# Search among crystals of space group Pm for a given mean nearest-neighbour distance

Search among 11 crystals of space group Pm for a mean nearest-neighbour distance of 2.10 Å, within 0.03 Å. Each candidate is calculated separately with PET-OMAD-S, using UPET.

The following table lists the mean atomic mass of the candidates, which is known beforehand.

```
candidate     mean atomic mass (u)
Si3Ge3N8                        30
Al2In4AsP5                      62
AlGaIn3Sb5                     105
Zn3HgS4                         66
Sc4AlGa3N8                      33
Zr2HfTiSi3Ge                    71
TaNbS5                          62
SnPb3Te2Se2                    144
Zr2HfIn3C6                      65
ScRh6Se2C2                      77
InAlN2                          42
```

Earlier results for crystals of space group Pm show that those with a higher mean atomic mass mostly have a larger mean nearest-neighbour distance. This guides the choice of the next candidate. The search begins with Zr2HfIn3C6, which gives 2.31 Å. The last result is too high, so the next candidate has a lower mean atomic mass: InAlN2, with 42 u. It gives 2.11 Å. This is the crystal that was looked for. The search took two runs.